The question is which of 12 crystals of space group I-4m2 reaches a minimum direct gap of 2.10 eV, to within 0.20 eV. Each candidate is calculated in turn using PBE in GPAW. The formation energy of each candidate is known from earlier calculations and is listed in the table below.

```
candidate	formation energy (eV/atom)
Hf2SiGeO8	-2.81
Ga3AsP2	-0.38
Hf2SiPbO8	-2.46
RbGa3	-0.16
RbAlH4	-0.16
HfSi2GeO8	-2.39
Al2BSbAs2	0.04
HfSi2SnO8	-2.56
HfSi2PbO8	-2.37
MgCd2Te3	-0.60
Si2PbC3	0.45
Mg2HgTe2Se	-0.75
```

The choice was guided by earlier results for crystals of space group I-4m2, among which those with a higher formation energy mostly have a smaller minimum direct gap.

We start with Al2BSbAs2, which gives a minimum direct gap of 0.29 eV. Too low, so a crystal with a lower formation energy is tried: Mg2HgTe2Se, at −0.75 eV/atom, which gives 0.79 eV. Since the value is too low, the next candidate is HfSi2PbO8, with a lower formation energy of −2.37 eV/atom. Its result is 1.18 eV. The value lies below the target. The next candidate, Hf2SiGeO8, has a lower formation energy of −2.81 eV/atom and gives 4.73 eV. A straight line through the last two results puts the target at a formation energy of about −2.48 eV/atom. Of the remaining candidates, Hf2SiPbO8 comes nearest (−2.46 eV/atom), and it gives 2.04 eV. This is within the tolerance, and the search ended after five runs with this crystal.